The target was a bulk modulus of 41.67 GPa, within 10.00 GPa, among 8 crystals of space group P4/mmm. Calculations used PBE in GPAW, one candidate at a time. Values of mean nearest-neighbour distance for all candidates were available from earlier calculations and are tabulated below.

```
candidate  mean nearest-neighbour distance (Å)
ZrTaC2                                   2.280
Li2BrCl                                  2.664
CuMo                                     2.593
TaNbB2                                   2.301
HfTaC2                                   2.272
TiTaC2                                   2.204
Ba2InAgO4                                2.261
Al2AsP                                   2.597
```

The search drew on earlier results for crystals of space group P4/mmm, in which a larger mean nearest-neighbour distance mostly coincided with a lower bulk modulus.

1. The search began with HfTaC2, which gave 282.65 GPa.
2. Above target, so the search moved to a larger mean nearest-neighbour distance: Li2BrCl (2.664 Å) gave 29.44 GPa.
3. A straight line through the last two results put the target at a mean nearest-neighbour distance of about 2.645 Å. Of the remaining candidates, Al2AsP came nearest (2.597 Å) and gave 90.58 GPa.

After three runs, no crystal was found. The results and the search rule placed the mean nearest-neighbour distance of the wanted crystal between 2.597 Å and 2.664 Å, and none of the remaining candidates lay in that interval. The nearest value came from Li2BrCl, with 29.44 GPa.